To locate the pressure that brings the lattice parameter a of CaCN2 (R-3m) to 3.65 Å (tolerance 0.02 Å), we carried out a series of PET-OMAD-S calculations with UPET. Calculations are available only at the following settings: 0, 5, 10 and 20 GPa.

We began at 5 GPa, which yields 3.55 Å.

It is known that pressure usually shortens the lattice parameters. As the value so far was too low, the search moved to 0 GPa, where the result was 3.66 Å.

The target is thus met at 0 GPa, where the calculation gives 3.66 Å.

Interpolation between the calculated points places the exact value of 3.65 Å near 0.45 GPa.